Computational screening of crystals of three elements by minimum direct gap

Among 10 crystals of three elements, we search for one with a minimum direct gap of 3.166 eV within 0.070 eV. Candidates are computed one by one using MS2 in GPAW 26.7.0. Before the present calculations, each structure was relaxed with HSE06. For every candidate, mean atomic mass is known in advance:

```
candidate,structure,mean atomic mass (u)
KGaO2,R-3m,35.2
GeSnSe4,I-4,84.5
TiSnO4,I-4m2,38.4
TiGeO4,I-4m2,30.7
CdGeP2,I-42d,61.7
TiSiO4,I-4m2,23.3
KTaO3,cubic perovskite,53.6
AlAuTe2,I-42d,119.8
NaAlTe2,I-42d,76.3
KTaO3,Cmmm,53.6
```

Earlier results for crystals of three elements indicate that those with a higher mean atomic mass mostly have a smaller minimum direct gap, which is used to guide the search.

1. First in line is KGaO2, with a minimum direct gap of 3.721 eV.
2. Since the value is too high, KTaO3 (cubic perovskite) is tried next, having a higher mean atomic mass of 53.6 u. It yields 3.009 eV.
3. A lower mean atomic mass is needed, and TiSnO4 (38.4 u) is calculated next, returning 3.207 eV.

This crystal is the one sought, and the search ends after three runs.